For ScCuSi (P-62m), we look for the share of Cu replaced by Au that gives a volume per atom of 14.973 Å³ (within 0.100 Å³). Calculations with PBEsol in Quantum ESPRESSO 7.5 will tell us. Keep in mind that we cannot pick any setting we like. Runs exist for 0, 33.3, 66.7 and 100 % and nothing else.

The first run is at 66.7 %. It gives 16.277 Å³. The value is above the target. With a single point we cannot yet see the direction. We try 100 %. The result is 16.937 Å³. Fit a straight line to the last two points. The target falls at roughly 1 %. So we run at 0 %, the nearest setting. We get 15.003 Å³. This is within the tolerance, and the search ends. In total we made three runs.